**Searching crystals that contain gallium for a chosen volume per atom**

One by one, 10 crystals that contain gallium can be calculated with PBE in SIESTA 5.4.2. The question is which of them has a volume per atom of 20.1 Å³, within 0.5 Å³. The following table lists the known mean atomic mass of each candidate.

| candidate | structure | mean atomic mass (u) |
|---|---|---|
| AlGaIn2Se6 | P-6m2 | 80.02 |
| Cr3GaN | Pm-3m | 47.94 |
| AlGaIn2O6 | P-6m2 | 42.23 |
| Ga5AsP4 | I-4m2 | 54.74 |
| AlGa3As2P2 | Cm | 55.99 |
| GaAlN2 | Cm | 31.18 |
| AlGaIn2Se4S2 | P1 | 70.63 |
| GaIr2Sb | P-6m2 | 143.98 |
| GaAlN2 | Pmc2_1 | 31.18 |
| Al2GaIn3As3N3 | Cm | 61.24 |

Earlier results for crystals that contain gallium show that those with a higher mean atomic mass mostly have a larger volume per atom. This guides the choice of the next candidate.

The first candidate is GaAlN2 (Pmc2_1), with a volume per atom of 11.3 Å³.

That is too low, so the next candidate should have a higher mean atomic mass: AlGaIn2Se6, at 80.02 u. It gives 25.9 Å³.

If the last two results are joined by a straight line, the target falls at a mean atomic mass of roughly 60.62 u. Of the remaining crystals, Al2GaIn3As3N3 (61.24 u) is nearest, and it yields 19.9 Å³.

Al2GaIn3As3N3 gives 19.9 Å³, close enough to 20.1 Å³, and the search is complete after three runs.